Finding the pressure that gives Ru (hcp) a target Fermi velocity

Target: a Fermi velocity of 6.92 ×10⁵ m/s for Ru (hcp), give or take 0.01 ×10⁵ m/s. The setting to find is the pressure. Calculations are done with revTPSS in VASP. The available settings are 0, 2, 4 and 8 GPa. There are no runs at any other setting.

We start at 2 GPa. That gives 6.97 ×10⁵ m/s. 4 GPa next, since the result is too high and a single run shows no direction. It gives 7.02 ×10⁵ m/s. A straight line through the last two runs reaches the target at about 0.0 GPa. The nearest available setting is 0 GPa, which gives 6.92 ×10⁵ m/s. Inside the tolerance. The search finishes after three runs.